**The pressure at which Cd2HgSeS2 (P3m1) attains a given density**

The question is at which pressure the density of Cd2HgSeS2 (P3m1) reaches 6.154 g/cm³, within 0.010 g/cm³. Calculations with AM05 in Quantum ESPRESSO answer it. No settings other than 0, 0.5, 1, 1.5 and 2 GPa were accessible to the calculations.

At 0 GPa, the first run yields 6.003 g/cm³. The value so far is too low. Since pressure raises the density, the next setting is 1 GPa, which gives 6.107 g/cm³. A straight line through the last two runs reaches the target at about 1.45 GPa. The nearest available setting, 1.5 GPa, gives 6.156 g/cm³. This falls within the tolerance, which concludes the search.